We want to know at which pressure the lattice parameter a of LiCdH2 (P4/mmm) comes to 3.85 Å, allowing 0.01 Å either way. r2SCAN calculations in GPAW will tell us. You can only run the calculation at the following settings: 0, 2.5, 5 and 10 GPa.

At 10 GPa, the first calculation gives 3.77 Å.

At this point the result is too low, and pressure usually shortens the lattice parameters. The search therefore continues with 5 GPa, which yields 3.85 Å.

That meets the target of 3.85 Å within the tolerance, and the search ends.